**Finding the share of Al replaced by In that gives AlCuO2 (R-3m) a chosen Poisson's ratio**

Let us ask at what share of Al replaced by In the Poisson's ratio of AlCuO2 (R-3m) equals 0.335, allowing a tolerance of 0.004. The answer comes from calculations with PET-OMAD-S, made in UPET. We are restricted to the settings 0, 33.3, 66.7 and 100 %, since these are the only ones for which calculations can be run.

A first calculation at 0 % yields 0.314. Because the opening run used a setting at the end of the range and fell short, every remaining candidate lies on a single side of it. We take 33.3 % next and obtain 0.328. The last step went the right way but not far enough, so the next run is made further on, at 66.7 %. It gives 0.337. The target of 0.335 is thus met within the tolerance, and the search ends. Between the runs, interpolation puts the point where the value is exactly 0.335 at about 59.3 %.

The following table summarizes the runs just described, listed in the order in which they were made.

| share replaced (%) | Poisson's ratio |
|---|---|
| 0 | 0.314 |
| 33.3 | 0.328 |
| 66.7 | 0.337 |